# Finding the strain along [1-100] under uniaxial stress that gives PtTeSe (P3m1) a chosen volume per atom

At what strain along [1-100] under uniaxial stress does the volume per atom of PtTeSe (P3m1) reach 22.23 Å³, to within 0.01 Å³? We answer this with calculations using r2SCAN+D3(BJ) in GPAW 26.7.0. Only the settings -1, 0, +1 and +2 % are open to calculation, and no values in between can be tried.

Our first calculation is made at +1 %. It gives 22.32 Å³. So far the value is too high. Physics gives a clear hint here: stretching a crystal usually gives it more volume. Following that hint, we move to 0 % and obtain 22.27 Å³. Drawing a straight line through the last two results, we expect the target at roughly -0.8 %. We run at -1 %, the closest available setting, and obtain 22.23 Å³. That is close enough to the target of 22.23 Å³, so we stop.